Search for a target effective hole mass among crystals of space group C2/m

This entry documents a search among 11 crystals of space group C2/m for an effective hole mass of 0.54 mₑ (tolerance 0.03 mₑ), evaluating candidates individually with r2SCAN+D3(BJ) in VASP.

Each candidate's band gap has already been calculated. The values are given in the table below.

\begin{tabular}{lr}
\hline
candidate & band gap (eV) \\
\hline
ZrSn3Se2S6 & 0.76 \\
TiGeTe6 & 0.38 \\
Bi6Te7Se2 & 0.75 \\
Zr2Hf3S10 & 1.23 \\
BiBr & 0.86 \\
WMoTeSe3 & 0.82 \\
PtSn2Se2S4 & 0.75 \\
Hf2SnS6 & 1.04 \\
PtSnS4 & 1.02 \\
ZrHf2Se2S4 & 1.07 \\
GeAs & 0.58 \\
\hline
\end{tabular}

The choice of candidate is guided by earlier results for crystals of space group C2/m: where the band gap is larger, the effective hole mass is mostly larger as well. The first calculation, for Hf2SnS6, yields 0.93 mₑ. The value is above the target. Next comes a crystal with a smaller band gap: Bi6Te7Se2, at 0.75 eV. Its result is 0.20 mₑ. A straight line through the last two results puts the target at a band gap of about 0.89 eV. Of the remaining candidates, BiBr comes nearest (0.86 eV) and gives 0.46 mₑ. Too low, so the search moves to a larger band gap. PtSnS4, with 1.02 eV, gives 0.53 mₑ. This value lies within the tolerance, which identifies the crystal sought. The search stops after four runs.